The target is a volume per atom of 13.491 Å³ for K2TaNbO6 (P4mm), with a tolerance of 0.020 Å³. We vary the biaxial strain in the (001) plane and compute each setting with SevenNet-l3i5 in SevenNet 0.13.0. The setup permits runs at -2, -1, 0, +1 and +2 %. No intermediate or further settings enter the calculation.

Starting at 0 %, we find 13.380 Å³. The current value is too low. Since stretching a crystal usually gives it more volume, the search moves to +2 %, which gives 13.647 Å³.

A straight line through the last two runs reaches the target at about +0.8 %. The nearest available setting is +1 %, and it gives 13.498 Å³. With this result inside the tolerance around the target of 13.491 Å³, the search concludes after three runs.